Screening single layers by ionisation energy

This part looks for a crystal among 13 single layers whose ionisation energy is 6.603 eV, with a tolerance of 0.100 eV. Candidates are calculated one after the other with PBE, using VASP 6.6.1.

The table below lists the band gap of each candidate, taken from earlier calculations.

```
candidate   band gap (eV)
Be2SnSe6O           1.427
Hf3Te2SeS3          0.275
MgZnCl4             4.494
Hf2TiSe2S4          0.381
Ge6TeS5             1.225
BiI3                2.584
MnBi2S4             0.890
InBr                2.414
GeS2                1.404
Al6Se5S             2.010
LuBiI6              3.016
P2SeS2              2.227
Ca2ZnCl6            4.253
```

Among single layers, a larger band gap has mostly been found together with a higher ionisation energy in earlier results, so this helped decide which candidate to try next. Starting with MnBi2S4, the ionisation energy comes out as 5.646 eV. The value is too low. The next choice is therefore P2SeS2, which has a larger band gap of 2.227 eV, and its result is 5.890 eV. Since the result is below the target, a crystal with a larger band gap is chosen next. This is LuBiI6, whose band gap is 3.016 eV, and it gives 6.568 eV. With this value inside the tolerance, this crystal is the one that was looked for.